# A crystal with a chosen density from among crystals of three elements

We seek, among 15 crystals of three elements, a crystal with a density of 7.7 g/cm³ to within 0.2 g/cm³. Each candidate is calculated in turn with revPBE, using SIESTA. For guidance we have the mean atomic mass of each candidate, which is known in advance and given in the following table.

```
candidate         structure  mean atomic mass (u)
AlIn3N4               P-43m                  53.4
SnPbO3     cubic perovskite                  74.8
CoNi4Si10              R-3m                  38.3
Ti4Si3Ge               P2/m                  43.5
HfCo3C2              P6/mmm                  63.2
SrZrO3     cubic perovskite                  45.4
TaNbO4                 Cmmm                  56.3
Ni5CuBi2               Amm2                  96.9
Cd2TeSe                P3m1                 107.8
Co3IrSi4                 R3                  60.2
Sn5Te4Se               C2/m                 118.3
Nb2Si3C5                R3m                  33.0
CrSeO4                 C2/c                  32.5
Pb2SeS                 Pmm2                 131.4
Ta3WO8                 Cmmm                  71.2
```

Earlier results for crystals of three elements show that those with a higher mean atomic mass mostly have a higher density as well, and this guides the choice among the candidates. The first candidate is HfCo3C2, whose density comes out as 10.5 g/cm³. This is too high, so a crystal with a lower mean atomic mass comes next: CrSeO4, whose mean atomic mass is 32.5 u. It gives 3.3 g/cm³. The last two results, read as a straight line, place the target at a mean atomic mass of about 51.3 u. This points to AlIn3N4, the nearest of the remaining candidates at 53.4 u, which gives 5.9 g/cm³. This is too low, so a crystal with a higher mean atomic mass comes next: Co3IrSi4, whose mean atomic mass is 60.2 u. It gives 8.5 g/cm³. A straight line through the last two results puts the target at a mean atomic mass of about 58.1 u. Of the candidates left, TaNbO4 comes nearest, with 56.3 u, and it gives 7.7 g/cm³. The value lies within the tolerance, so this is the crystal the search was meant to find.